At which pressure does the lattice parameter a of SiGe2Sn (P3m1) reach 4.0316 Å, within 0.0060 Å? This was determined with PBE calculations in GPAW 26.7.0. At 0, 1.5, 3 and 6 GPa, and at no other setting, runs could be performed.

The first run, at 1.5 GPa, gives 4.1204 Å.

Because pressure usually shortens the lattice parameters, a result that is too high points to 6 GPa as the next setting. That run gives 4.0315 Å. With this value inside the tolerance, the search is complete.